Using VASP 6.6.1 with PBE, the search determines the biaxial strain in the (110) plane at which the electronic permittivity of HfPtSi (half-Heusler) equals 16.02, within a tolerance of 0.03. No runs can be made between the listed settings, which are -1, 0, +1 and +2 %.

The initial run is made at +1 % and returns 15.76.
As the result is too low and the direction of change is not yet known, the workflow tries -1 % next and obtains 15.47.
A linear estimate based on the last two runs gives about +2.8 %, and the run at the nearest available setting, +2 %, results in 16.04.
With this, the target of 16.02 is met within the tolerance, and no further runs are needed.